Finding a suitable minimum optical phonon frequency among crystals with the half-Heusler structure that contain silicon

This example shows how to search 9 crystals with the half-Heusler structure that contain silicon for a minimum optical phonon frequency of 216.6 cm⁻¹, to within 4.0 cm⁻¹, by calculating the minimum optical phonon frequency of one candidate at a time with SevenNet-l3i5 in SevenNet. Here is the mean nearest-neighbour distance of each candidate, as found in earlier calculations.

\begin{tabular}{lr}
\hline
candidate & mean nearest-neighbour distance (Å) \\
\hline
CoWSi & 2.4061 \\
MnAuSi & 2.6239 \\
RuSiGe & 2.5101 \\
NbCoSi & 2.4529 \\
VCoSi & 2.3589 \\
ZnPtSi & 2.5469 \\
CoPtSi & 2.3920 \\
VRuSi & 2.4625 \\
TaCoSi & 2.4502 \\
\hline
\end{tabular}

We can use earlier results for crystals with the half-Heusler structure that contain silicon here: those with a larger mean nearest-neighbour distance mostly have a lower minimum optical phonon frequency, so this guides the choice.

Our first calculation is for CoWSi, and it gives 223.2 cm⁻¹. That is too high, so we pick a crystal with a larger mean nearest-neighbour distance: NbCoSi, whose mean nearest-neighbour distance is 2.4529 Å. It gives 216.6 cm⁻¹. This is close enough, so this crystal is our answer after two runs.